Which of 11 crystals of four elements has a band gap of 2.84 eV, within 0.10 eV? The band gap is calculated for one candidate at a time with revPBE in ABINIT. All structures are those obtained by prior relaxation with PBEsol.

The table lists the known mean atomic mass of every candidate.

| candidate | structure | mean atomic mass (u) |
|---|---|---|
| Al8Sb4AsP3 | R3m | 54.42 |
| Sr2HfTiO6 | I4/m | 49.76 |
| TiZnIn2N4 | P-6m2 | 49.86 |
| LiAgH4N2 | Fdd2 | 18.36 |
| Al3Ga2BN6 | P31m | 26.27 |
| BaCaTi2O6 | I-42m | 36.91 |
| ZrTiPb2O6 | I4mm | 64.95 |
| GeSb2Te2Se2 | R3m | 104.18 |
| Li2GePbSe4 | I-4 | 76.20 |
| HfTiPb2O6 | P4mm | 73.68 |
| Ga3In3Sb2As4 | P3m1 | 91.40 |

The choice is guided by earlier results for crystals of four elements, in which the band gap is mostly smaller where the mean atomic mass is higher. For ZrTiPb2O6, the first candidate, the band gap comes out as 2.30 eV. To raise the result, Al8Sb4AsP3, with a lower mean atomic mass of 54.42 u, is calculated next: 0.47 eV. The value for Al8Sb4AsP3 runs against the expected trend, and mean atomic mass alone does not determine the outcome. To raise the result, LiAgH4N2, with a lower mean atomic mass of 18.36 u, is calculated next: 2.88 eV. This meets the target of 2.84 eV within the tolerance, so the crystal is the one looked for.